This entry determines the biaxial strain in the (0001) plane at which the mean nearest-neighbour distance of MgZnO2 (P3m1) reaches 1.988 Å, within 0.002 Å, using PBE calculations in SIESTA. Calculations are available only at the following settings: -4.5, -3, -1.5 and 0 %.

The search begins at 0 %, with a result of 2.000 Å. So far the result is too high, and stretching a crystal usually moves its atoms apart. The search therefore moves to -3 %, which gives 1.978 Å. The last two runs, joined by a straight line, point to roughly -1.6 %. -1.5 % is the closest setting available and yields 1.989 Å. With that, the result lies within the tolerance, and the search stops after three runs.